Among 12 crystals of space group R-3 that contain oxygen, I looked for one with a minimum direct gap of 2.50 eV (within 0.10 eV), calculating the candidates one after another with LDA in FLEUR. Before these calculations, all structures had been relaxed with PBEsol.

Below are the candidates together with their mean atomic mass, which is known already.

```
candidate,mean atomic mass (u)
Li8ZrO6,16
Li8PbO6,24
Sc2O3,28
NaSbO3,39
TaNbAg2O6,59
La2HfPbO6,76
LuGaO3,59
GaInO3,47
MgSiO3,20
Ba2LaSbO6,63
MgSnO3,38
LiAsO3,26
```

The choice of candidates is guided by earlier results for crystals of space group R-3 that contain oxygen, in which a higher mean atomic mass has mostly gone together with a smaller minimum direct gap. For the first candidate, MgSiO3, the calculated minimum direct gap is 6.14 eV. Being too high, this calls for a candidate with a mean atomic mass that is higher. La2HfPbO6, at 76 u, gives 2.56 eV. This is the one we were after, which ends the search after two runs.